# Finding the share of S replaced by Se at which GeSnS2 (P2_1/c) has a desired mean nearest-neighbour distance

Calculations with rev-vdW-DF2 in VASP were used to locate the share of S replaced by Se at which the mean nearest-neighbour distance of GeSnS2 (P2_1/c) came to 2.5434 Å, within 0.0070 Å. Only the settings 0, 12.5, 50, 87.5 and 100 % were available for the calculations.

A first calculation was performed at 100 % and yielded 2.6429 Å.

With the first result too high at an end of the available range, all remaining candidates lay on a single side. 87.5 % was tried next and gave 2.6158 Å.

Drawing a straight line through the last two points gave an estimate of about 54 %. The nearest available setting was 50 %, which gave 2.5462 Å.

The result was accordingly accepted as matching the target of 2.5434 Å, and the search was stopped.